The goal is the biaxial strain in the (100) plane that brings the in-plane stress of Sr2CuWO6 (I4/m) to 1.11 GPa, within 0.20 GPa. We calculate with CHGNet 0.3.0 in the chgnet package. Runs exist only at the following settings: -1.5, -0.75, +0.75 and +1.5 %.

We start at +1.5 % and obtain 2.27 GPa. So far the result is too high. Because more stretching needs more tensile stress, the next run uses -0.75 % and obtains -1.19 GPa. A straight line through the two latest runs hits the target at roughly +0.75 %. At +0.75 %, the nearest available setting, the result is 1.15 GPa. That meets the target: at +0.75 %, the result is 1.15 GPa.